For Ge (diamond), the biaxial strain in the plane normal to [111] giving a pressure of 3.4 GPa within 0.1 GPa is sought by calculation (r2SCAN, the unnamed code). Only the following settings are open for runs: -2.5, -2.08, -1.67, -1.25, -0.83 and -0.42 %.

First run at -0.83 %: 1.0 GPa. The value is too low. Stretching a crystal lowers the pressure in it, so the search moves to -2.08 %, which gives 2.7 GPa. The last two runs, joined by a straight line, put the target near -2.59 %. At -2.5 %, the nearest setting, the result is 3.3 GPa. The target was 3.4 GPa, and this result is within tolerance. Done.